The question here is at which biaxial strain in the (0001) plane the minimum direct gap of Ga3AsP2 (P3m1) comes to 1.282 eV, to within 0.002 eV. Calculations with PBEsol in VASP 6.6.1 are used to find it. For this question, results are available only for -2.25, -1.5, -0.75 and 0 %.

We begin at -1.5 %, which gives 1.277 eV. This is too low, and a single run does not tell us which way to go, so we make a second run at 0 %. It gives 1.188 eV. The last step went the wrong way, so we try -2.25 %, on the other side. This gives 1.286 eV. Since the neighbouring settings -2.25 % and -1.5 % give results on either side of the target of 1.282 eV, and both fall outside the tolerance, the search cannot succeed with the settings available. The nearer result belongs to -2.25 %, at 1.286 eV. Linear interpolation between the two suggests a setting of about -1.92 %.